The pressure is sought at which the mean nearest-neighbour distance of NiPt3Si3Ge (Pm) comes to 2.359 Å, to within 0.002 Å. Runs use PBE with CP2K. The entries for this crystal cover 0, 4, 8, 12 and 16 GPa and no other settings.

At 0 GPa, the starting point, the result is 2.400 Å. The current result is too high, and pressure usually brings the atoms closer together. The search therefore moves to 4 GPa. This gives 2.388 Å. By linear estimate from the last two runs, the target lies near 13.7 GPa. The run at 12 GPa, the closest setting available, gives 2.366 Å. The last two results, joined by a straight line, point to about 14.5 GPa. At 16 GPa, the nearest setting, the result is 2.355 Å. The target of 2.359 Å lies between the results for 12 GPa and 16 GPa, which are neighbouring settings, but neither result is within the tolerance. The closest is 16 GPa, with 2.355 Å. A straight line between the two results reaches the target at about 14.5 GPa.